# Identification of a crystal with a target band gap among crystals that contain gallium

Which of 11 crystals that contain gallium has a band gap of 2.14 eV, within 0.08 eV, was determined by calculating the band gap of the candidates one by one with SCAN in VASP 6.6.1. All calculations were performed on geometries previously relaxed with PBE.

The following table gives the known mean atomic mass for each candidate.

```
candidate	mean atomic mass (u)
V3Ga (Cmmm)	55.64
GaInAsN (R3m)	68.37
GaInSb2 (R3m)	107.02
AlGaIn2O6 (P-6m2)	42.23
GaSb3As4 (R3m)	91.84
Ga3BP4 (R3m)	42.98
AlGaO3 (R-3)	28.94
GaIn3As4 (Amm2)	89.23
Y3Sc2GaN6 (P4mm)	42.53
Al3Ga4As7 (R3m)	63.16
Ga2SbAs (Pmm2)	84.03
```

Earlier results for crystals that contain gallium show that those with a higher mean atomic mass mostly have a smaller band gap. This trend was used to guide the choice of candidates. A value of 0.00 eV was obtained for the first candidate, GaInSb2. The value being below the target, the next candidate was GaInAsN, which has a lower mean atomic mass (68.37 u). It gave 0.00 eV. Since the value fell short of the target, AlGaO3, with a lower mean atomic mass of 28.94 u, was calculated next, yielding 4.40 eV. Fitting a straight line to the last two results pointed to a mean atomic mass of about 49.19 u. Next was Ga3BP4, with 42.98 u, the nearest available. Result: 0.96 eV. According to a linear estimate, the target corresponded to a mean atomic mass of about 38.16 u. The next candidate was AlGaIn2O6 (42.23 u), which gave 2.09 eV. Agreement within the tolerance was thereby obtained, and the search among the crystals was ended after five runs.